For LaCuSeO (P4/nmm), the strain along [100] under uniaxial stress required to bring the static permittivity to 20.5, within 0.1, was established by a series of PBEsol calculations with VASP. The available settings are restricted to -2, -1, 0, +1 and +2 %.

At −2 %, a value of 19.6 was obtained. The first run was performed at an end of the range of settings and fell short of the target. The remaining candidates therefore lay on one side only, and the calculation was repeated with 0 %, giving 20.2. A linear estimate from the previous two runs suggests +1.0 %. Accordingly, +1 % was chosen as the nearest available setting, yielding 20.7. The search ends without a suitable setting. The target of 20.5 lies between the results for the neighbouring settings 0 % and +1 %, but neither of them is within the tolerance. The closest result, 20.7, is obtained with +1 %. Linear interpolation between the two results places the target at approximately +0.6 %.